Dependence of the volume per atom of SiGe (Imm2) on biaxial strain in the (001) plane

At which biaxial strain in the (001) plane does SiGe (Imm2) reach a volume per atom of 22.52 Å³, within 0.02 Å³? This is determined by calculations with Tersoff in LAMMPS 22 Jul 2025. The data set contains runs at -1.5, -1, -0.5 and 0 % and at no other settings.

Run 1: 0 %, result 22.66 Å³.
Value so far: too high. Physically, stretching a crystal usually gives it more volume. The search therefore moves to -0.5 %, with the result 22.51 Å³.
This is within the tolerance, and the search ends.